The volume per atom of SiGe (Pmma) depends on the biaxial strain in the (010) plane. The aim is a value of 21.7 Å³, within 0.1 Å³. The runs use PBE in CP2K. Calculations are available only at -3, -2, -1 and 0 %.

A first calculation at 0 % yields 22.1 Å³. A result that is too high calls for a change of setting. The change is chosen because stretching a crystal usually gives it more volume. -2 % is taken next. It yields 21.4 Å³.

The straight line through the last two points gives -1.1 %. The nearest possible setting is -1 %. There the value is 21.7 Å³. The tolerance is met. The search took three runs in total.